**Matching a wanted mean nearest-neighbour distance within a set of crystals of two elements**

Which of these 15 crystals of two elements has a mean nearest-neighbour distance of 2.671 Å, within 0.030 Å? To find out, we calculate the mean nearest-neighbour distance candidate by candidate, with HSE06 in the unnamed plane-wave code. For every candidate the mean atomic mass is known in advance, as listed below.

```
candidate  structure  mean atomic mass (u)
Ta3In         P4/mmm                   164
VMo3            Immm                    85
MgSe       rock salt                    52
Cr3Rh          Pm-3n                    65
RuPb2         P4/mmm                   172
Ta2V          I4/mmm                   138
TiS        NiAs type                    40
In2Se3        I4_1md                    93
Nb3Sn          Pm-3n                    99
MoP2            C2/m                    53
NiSe       rock salt                    69
GeO2            Pbcn                    35
LaSi2       I4_1/amd                    65
SnO2        I4_1/amd                    50
NbMo3           Immm                    95
```

Earlier results for crystals of two elements show that those with a higher mean atomic mass mostly have a larger mean nearest-neighbour distance. We use this to guide the choice of candidates. The calculation for GeO2 comes first and gives 1.864 Å. That lies below the target, so we look for a higher mean atomic mass. The choice is Ta3In, whose mean atomic mass is 164 u, and the result is 2.867 Å. From a linear estimate based on the last two runs, the target should lie at a mean atomic mass near 139 u. The closest candidate left is Ta2V, with 138 u. Its result is 2.720 Å. Since the value is too high, the next candidate should have a lower mean atomic mass. We take NbMo3, with 95 u, which gives 2.725 Å. For NbMo3, the value went the wrong way, contrary to the rule of thumb. The mean atomic mass evidently does not decide everything, and the search goes on. Since the value is too high, the next candidate should have a lower mean atomic mass. We take VMo3, with 85 u, which gives 2.675 Å. So VMo3 is the crystal we were looking for, with a value of 2.675 Å. It took five runs to find it.